## Adjusting the pressure to obtain a chosen density for YNbTe2Se2 (P-6m2)

The aim is to find the pressure at which the density of YNbTe2Se2 (P-6m2) reaches 6.054 g/cm³, within 0.050 g/cm³. Calculations with rev-vdW-DF2 in VASP 6.6.1 are used to answer this. Runs can be performed at 0, 2, 4, 6 and 8 GPa, and at no settings in between.

We start at 8 GPa, where the calculation yields 6.993 g/cm³. At this point the result is too high. It is known that pressure raises the density. This points the search toward 4 GPa, where the value is 6.598 g/cm³. According to a straight line through the previous two runs, the target lies at about −1.5 GPa. At 0 GPa, the setting closest to this, the calculation gives 6.078 g/cm³. This meets the target of 6.054 g/cm³ within the tolerance, so the search stops after three runs.